Among 13 crystals that contain indium, a crystal with a bulk modulus of 192.73 GPa, within 5.00 GPa, was sought. The bulk modulus was calculated for one candidate at a time with PBEsol in the unnamed plane-wave code. The mean nearest-neighbour distance of each candidate, taken from earlier calculations, is listed below.

| candidate | mean nearest-neighbour distance (Å) |
|---|---|
| In3AsPN (P3m1) | 2.37 |
| LiIn2BiSeS (Imm2) | 2.58 |
| InAg2Sb (P-6m2) | 2.81 |
| YSc2InP4 (I4/mmm) | 2.70 |
| ScInCu2O4 (P-3m1) | 1.90 |
| AlGaInAs3 (P6_3mc) | 2.48 |
| In3BN4 (P-43m) | 1.83 |
| In6As5P (P3m1) | 2.61 |
| YV2InO8 (I-4) | 1.82 |
| LiIn3 (Cu3Au type) | 3.17 |
| ScInN2 (Imma) | 2.25 |
| YGa2InN4 (P3m1) | 2.03 |
| InCuAg2 (I-4m2) | 2.84 |

Among crystals that contain indium, a larger mean nearest-neighbour distance has mostly gone with a lower bulk modulus in earlier results, and the selection was made accordingly.

First, InCuAg2 was calculated. The result is 112.58 GPa. To raise the result, a candidate with a smaller mean nearest-neighbour distance was selected: ScInN2, with 2.25 Å. It gives 195.05 GPa. This crystal meets the criterion, and the search stops here.